Finding the biaxial strain in the (0001) plane at which NaLiS2 (P6_3/mmc) reaches a given volume per atom

Our task is to locate the biaxial strain in the (0001) plane that brings the volume per atom of NaLiS2 (P6_3/mmc) to 19.56 Å³, within 0.09 Å³, by means of PBEsol calculations in VASP 6.6.1. Runs may be carried out at -3, -1.5, 0, +1.5 and +3 %, and at no other settings.

Starting at -1.5 %, we obtain 18.67 Å³. We know from physics that stretching a crystal usually gives it more volume. With the present value too low, the appropriate next setting is +1.5 %, and the calculation there gives 19.53 Å³. This value is close enough to 19.56 Å³, and the search is complete after two runs.